This search finds the biaxial strain in the (0001) plane that gives Bi2Te3 (R-3m) a volume per atom of 34.81 Å³, within 0.05 Å³. Each run is a PBE+D3 calculation in VASP. The accessible settings are limited to -1.2, 0, +1.2 and +2.4 %.

At 0 %, the first run yields 34.48 Å³. It is known that stretching a crystal usually gives it more volume. The value so far is too low, so the search continues with +1.2 %, which yields 34.80 Å³. This is within the tolerance, so the search ends.